Tuning the volume per atom of YAuO2 (P6_3/mmc) through the strain along [11-20] under uniaxial stress

The aim of this part of the work was to locate the strain along [11-20] under uniaxial stress for which the volume per atom of YAuO2 (P6_3/mmc) equals 16.528 Å³ within a tolerance of 0.020 Å³. The calculations were carried out with SCAN in VASP 6.6.1. Since runs are possible only at -3, -1.5, 0, +1.5 and +3 %, the answer is restricted to these values.

Starting at -1.5 %, we obtain 16.267 Å³.

It is known that stretching a crystal usually gives it more volume. As the current result was too low, this pointed to +1.5 % as the next setting, and the run there gave 16.516 Å³. This is close enough to the target of 16.528 Å³ to fall within the tolerance, which ended the search.